**Biaxial strain in the (0001) plane needed for a chosen phonon-limited resistivity at 300 K in PdSb (NiAs type)**

We looked for the biaxial strain in the (0001) plane at which the phonon-limited resistivity at 300 K of PdSb (NiAs type) comes to 16.97 μΩ cm, allowing a tolerance of 0.10 μΩ cm. Each run used PBEsol in the unnamed plane-wave code. Calculations are available only at the following settings: 0, +1, +2 and +3 %.

A first calculation at 0 % yields 14.39 μΩ cm.

The first run sat at one end of the available settings and its value came out too low. That leaves only the settings on one side, so the next run uses +1 %, which gives 15.44 μΩ cm.

A straight-line estimate through the last two runs lands at about +2.5 %. Since +2 % is the nearest available setting, that was run next, giving 16.24 μΩ cm.

From the last two runs, a linear estimate places the target at about +2.9 %. At +3 %, the closest available setting, the result is 16.90 μΩ cm.

That meets the target within the tolerance, which ends the search after four runs.